## Band gap across a set of crystals that contain calcium

This section looks for a band gap of 3.46 eV, to within 0.10 eV, among 13 crystals that contain calcium. The band gap of each candidate is computed separately with LDA in Quantum ESPRESSO. The geometries were taken from an earlier relaxation with PBEsol. The mean atomic mass of each candidate is already known and is listed below.

| candidate | structure | mean atomic mass (u) |
|---|---|---|
| CaSn2PbO6 | P4/mmm | 58.1 |
| Ca2MgZnPd | Imm2 | 55.3 |
| CaHf2PbO6 | Amm2 | 70.0 |
| CaHgAs | P6_3/mmc | 105.2 |
| CaLiN | Pnma | 20.3 |
| Ca3HfAs2C | P-6m2 | 65.8 |
| Ca3MnReSe7 | I4mm | 76.2 |
| CaGe2 | P6/mmm | 61.8 |
| BaCaSb4O12 | P-31m | 47.6 |
| SrCaH4C2Cl2O6 | Cm | 20.2 |
| Ca6AsP2I3 | C2/m | 63.2 |
| CaAuAs | P6_3/mmc | 104.0 |
| CaLa2TiO6 | P2_1/c | 46.2 |

Since earlier results for crystals that contain calcium mostly pair a higher mean atomic mass with a smaller band gap, the candidates are chosen accordingly.

A first calculation for BaCaSb4O12 gives 2.83 eV. The result falls short of the target. The next candidate therefore has a lower mean atomic mass: CaLa2TiO6 (46.2 u), which gives 3.22 eV. The value is too low, so we turn to CaLiN, whose mean atomic mass is lower at 20.3 u. Its result is 1.54 eV. The result for CaLiN moved away from the target, against the rule of thumb, so the mean atomic mass is not all that counts. The search continues. Being below the target, this calls for a lower mean atomic mass. SrCaH4C2Cl2O6, at 20.2 u, gives 3.49 eV. This result lies within the tolerance, so this crystal is the one looked for.